Calculations with LDA in GPAW were used to find the strain along [11-20] under uniaxial stress at which AlInP2 (R3m) attains a minimum direct gap of 1.11 eV, within 0.01 eV. The structures used had been relaxed beforehand with PBE. No settings other than 0, +0.75, +1.5 and +2.25 % can be used in the calculations.

A first run was made at 0 % and gave 1.23 eV. With the first run placed at the end of the range and its value found to be too high, the settings on one side were excluded. The calculation at +0.75 % followed and gave 1.19 eV. According to a straight line through the two latest results, the target lies at about +2.25 %. At +2.25 %, the nearest possible setting, 1.11 eV was obtained. The target of 1.11 eV was thus met within the tolerance, and no further runs were made.